Using PBE in GPAW 26.7.0, we vary the share of Li replaced by Pb for Li2ZnCdP2 (P-4m2) until its lattice parameter c comes to 6.31 Å, within 0.02 Å. Only the settings 0, 6.25, 12.5 and 25 % are available for runs.

Our first run is at 12.5 %. It yields 6.13 Å.

Too low so far, and with one point the direction is unknown. The run at 6.25 % gives 6.04 Å.

A straight line through the last two runs reaches the target at about 25.0 %. The nearest available setting is 25 %, which gives 6.31 Å.

This meets the target of 6.31 Å within the tolerance, so no further runs are needed. In total the search took three runs.